Searching among crystals of space group I4/mmm for a target elastic constant C12

Which of 10 crystals of space group I4/mmm has an elastic constant C12 of 132.68 GPa, within 5.00 GPa? To answer this, candidates are calculated one after another with PET-OMat-S in UPET.

The table below lists the volume per atom of every candidate, taken from earlier calculations.

```
candidate,volume per atom (Å³)
Co3Ni2Si10,12.902
Na5Cd2As3,24.410
CsHf2P2,30.654
NiPd2Si6,15.309
Ca,42.063
BaGa2B2,17.566
Mg2MnNi4RhC2,11.502
VCo2Si2,12.507
ThRu2Sn2,21.856
Zr4As4C,26.529
```

The choice was guided by earlier results for crystals of space group I4/mmm, among which those with a larger volume per atom mostly have a lower elastic constant C12.

Starting with Ca, the calculated elastic constant C12 is 18.18 GPa. This is too low, so a crystal with a smaller volume per atom is next: ThRu2Sn2, whose volume per atom is 21.856 Å³. It gives 133.42 GPa. This is within the tolerance, and the search ended after two runs with this crystal.